For Tc (hcp), we search for the pressure that gives a mean nearest-neighbour distance of 2.6937 Å, with a tolerance of 0.0020 Å. The calculations use CHGNet 0.3.0 in the chgnet package. Calculations are limited to this set: 0, 5, 10 and 20 GPa.

The first run, at 0 GPa, gives 2.7177 Å.
We know that pressure usually brings the atoms closer together. With the current value too high, that points towards 10 GPa, and the run there gives 2.6930 Å.
That is close enough to 2.6937 Å, and the search ends after two runs.